We seek the biaxial strain in the (100) plane that brings the mean nearest-neighbour distance of WMo2 (Fmmm) to 2.738 Å, within 0.001 Å, using CHGNet 0.3.0 calculations in the chgnet package. Restriction: the setting is limited to -2, -1, 0, +1 and +2 %.

Starting at 0 %: 2.742 Å.

It is known that stretching a crystal usually moves its atoms apart. With the value too high, the search moves to −1 %, which gives 2.738 Å.

This is within the tolerance, and the search ends.